### Selecting among crystals of space group P6_422 by minimum direct gap

To find a crystal among 9 crystals of space group P6_422 with a minimum direct gap of 5.480 eV to within 0.200 eV, sequential PBEsol calculations were carried out in GPAW 26.7.0. The mean atomic mass, already known for every candidate, is listed in the following table.

```
candidate  mean atomic mass (u)
TiO2                         27
ZnTe                         96
SnO2                         50
SiO2                         20
ZnS                          49
CrSi2                        36
LuPO4                        45
GeO2                         35
MgTe                         76
```

Candidates were chosen according to earlier findings for crystals of space group P6_422, in which a higher mean atomic mass mostly accompanied a smaller minimum direct gap. The calculation for ZnTe, the first candidate, yielded 0.480 eV. The result fell short of the target, so a candidate with a lower mean atomic mass was calculated next. For GeO2, with 35 u, the result was 3.017 eV. This result was too low, so a crystal with a lower mean atomic mass was taken next: SiO2, with 20 u, gave 5.654 eV. This value fell within the tolerance, so the crystal was accepted and the search was concluded.